## Protocol: the share of Ga replaced by Al needed for a target density of GaN (wurtzite)

I want to find the share of Ga replaced by Al at which GaN (wurtzite) has a density of 3.31 g/cm³, within 0.10 g/cm³. For this, I run MACE-MPA-0+D3(BJ) calculations in MACE 0.3.16. I can run the calculations only at the following settings: 0, 16.7, 50, 83.3 and 100 %.

Run 1 is at 0 %. It gives 6.09 g/cm³. I began at the extreme setting of the range. That result was above the target, which leaves only the settings on one side. With 50 % I get 4.74 g/cm³. Moving in the same direction, I run next at 100 % and obtain 3.27 g/cm³. With this the target is met, and I close the search after three runs.